The workflow calculates the effective electron mass of 12 crystals that contain silicon, one at a time. It stops when a result lies within 0.030 mₑ of 0.527 mₑ. The calculations use PBE+D3(BJ) in VASP. The table below gives the known band gap of each candidate. The values are taken from earlier calculations.

\begin{tabular}{lrr}
\hline
candidate & structure & band gap (eV) \\
\hline
Hg6Si2O7 & C2/m & 1.321 \\
SiGeN2 & P3m1 & 1.445 \\
ZnSiN2 & R3m & 0.694 \\
SiGePb2C4 & P3m1 & 0.298 \\
Al2CdSiO6 & P-3m1 & 0.406 \\
ZnAl2SiO6 & P-3m1 & 0.562 \\
BaSiN2 & R3m & 0.764 \\
K2ZnSiH8 & P3m1 & 2.288 \\
SiGeO4 & C2 & 3.843 \\
MgIn2SiO6 & P-6m2 & 0.462 \\
SiO2 & P6\_222 & 5.606 \\
SiGe2Pb3Cl18 & R32 & 2.137 \\
\hline
\end{tabular}

For crystals that contain silicon, earlier results show a trend. Where the band gap is larger, the effective electron mass is mostly larger. The choice of candidates follows this trend.

1. MgIn2SiO6 is calculated first. It gives 0.202 mₑ.
2. Since the value is too low, the next crystal needs a larger band gap. SiGeN2 has a band gap of 1.445 eV. Its calculated value is 0.499 mₑ.

The target of 0.527 mₑ is met by this crystal. The search stops after two runs.